## Searching crystals with the zinc-blende structure for a chosen bulk modulus

Which of 10 crystals with the zinc-blende structure has a bulk modulus of 41.8 GPa, within 5.0 GPa? We calculate the bulk modulus with optB88-vdW in SIESTA, one candidate at a time.

We start from the mean nearest-neighbour distance of each candidate, which earlier calculations have already provided:

| candidate | mean nearest-neighbour distance (Å) |
|---|---|
| HgTe | 2.8352 |
| GaSb | 2.7066 |
| CdO | 2.2188 |
| AlSb | 2.7102 |
| CdTe | 2.8629 |
| CdSe | 2.6797 |
| GaN | 1.9757 |
| InP | 2.5936 |
| AlN | 1.9115 |
| CdS | 2.5676 |

In earlier results for crystals with the zinc-blende structure, the mean nearest-neighbour distance and the bulk modulus mostly move in opposite directions, so a larger mean nearest-neighbour distance points to a lower bulk modulus. This guides the choice. For AlN, the first candidate, the calculated bulk modulus is 189.1 GPa. Too high. The next choice is CdTe, with a larger mean nearest-neighbour distance of 2.8629 Å, and it yields 42.5 GPa. The search ends with CdTe, whose value of 42.5 GPa meets the target.